The task is to find, among 15 crystals of space group Pmm2 that contain nitrogen, one whose density of states near the Fermi level is 0.15 states/eV per atom to within 0.02 states/eV per atom. Each candidate is calculated in turn with r2SCAN in VASP.

For each candidate, the volume per atom is known from previous calculations. We list these values first.

\begin{tabular}{lr}
\hline
candidate & volume per atom (Å³) \\
\hline
Zr2HfAlN4 & 11.136 \\
AlBPN & 11.133 \\
TiNbCN & 10.789 \\
TaNbWMoN4 & 10.502 \\
NbWCN & 10.667 \\
In4SbAs2N & 26.108 \\
TaWMo2N4 & 10.336 \\
AlGa3Sb3N & 23.193 \\
TaNbCN & 11.164 \\
TaVCN & 10.068 \\
HfNb2VN4 & 10.360 \\
Zr2HfVN4 & 11.387 \\
AlGaSbN & 18.541 \\
ZrHfNb2N4 & 11.208 \\
TaNb3As2N2 & 14.161 \\
\hline
\end{tabular}

Earlier results for crystals of space group Pmm2 that contain nitrogen suggest a trend: a larger volume per atom usually comes with a lower density of states near the Fermi level. The choice of candidates follows this trend.

The first candidate is Zr2HfVN4, and its density of states near the Fermi level comes out as 0.27 states/eV per atom. The result is above the target, so the next candidate should have a larger volume per atom. We take TaNb3As2N2, whose volume per atom is 14.161 Å³, and get 0.14 states/eV per atom. This crystal meets the target of 0.15 states/eV per atom within the tolerance, so it is the one we were looking for. The search took two runs.